For Ge (P6_3/mmc), the goal is an electron affinity of 3.08 eV, with a tolerance of 0.02 eV. The setting to vary is the thickness of a hydrogen-capped film with (11-20) faces, and each run is a PBEsol calculation in GPAW 26.7.0. The available runs cover 6, 8, 10 and 12 Å and nothing in between.

The search opens at 12 Å, where the result is 3.52 eV. An extreme setting was tried first, and the result was too high. The settings on the far side of it do not exist, so the search turns to 10 Å. This run gives 3.45 eV. The result is closer, but not yet at the target, so we continue to 8 Å and get 3.31 eV. The direction was right, but the step was too short. A run at 6 Å, further along, yields 3.07 eV. This result falls inside the tolerance, and the search stops here.